# The volume per atom of BAs (zinc blende) and the isotropic strain needed to reach a given value

For BAs (zinc blende), we look for the isotropic strain that brings the volume per atom to 12.65 Å³, allowing a deviation of 0.06 Å³, and we do so by running r2SCAN calculations in the unnamed plane-wave code. The calculations, however, can be carried out only at -3, -2.5, -2, -1.5, -1, -0.5 and 0 %, so any answer has to come from among these settings.

Starting at 0 %, we obtain 13.69 Å³. To correct a value that is too high, we use the fact that a stretched lattice has more volume per atom. It points to -0.5 % as the next setting, for which we find 13.48 Å³.

By a linear estimate from the last two runs, the target should lie at about -2.48 %. The run at -2.5 %, the nearest setting available, gives 12.68 Å³. Since this is within the tolerance of the target, the search ends at this point.